Search over biaxial strain in the (0001) plane for a target strain normal to the plane in MgAl2SiO6 (P-3m1)

At which biaxial strain in the (0001) plane does the strain normal to the plane of MgAl2SiO6 (P-3m1) reach 0.9 %, within 0.2 %? Calculations with PBE+D3(BJ) in VASP answer this. Runs are possible only at -3, -1.5, +1.5 and +3 %.

With +3 % as the starting point, the value is -2.5 %. Next is +1.5 %, chosen because a crystal that is stretched in a plane usually gets thinner across it and the value so far is too low. It gives -1.2 %. By a linear estimate, the target lies at about -0.9 %. Running at the nearest setting, -1.5 %, yields 1.0 %. This falls within the tolerance, so the search for 0.9 % ends with three runs.